## Adjusting pressure to reach a given density in CuPt (P4/mmm)

This search finds the pressure for which CuPt (P4/mmm) reaches a density of 15.882 g/cm³, with a tolerance of 0.020 g/cm³. Runs use CHGNet 0.3.0 in the chgnet package. The answer must come from runs at 0, 1.5, 3, 4.5 and 6 GPa, since these are the only settings that can be computed.

At 1.5 GPa, the result is 15.564 g/cm³. Pressure raises the density. As the value is too low, 3 GPa is the next setting to try. It gives 15.667 g/cm³. The last two runs, joined by a straight line, meet the target at roughly 6.1 GPa. The next run is at 6 GPa: 15.877 g/cm³. With this result inside the tolerance, the search ends. It took three runs.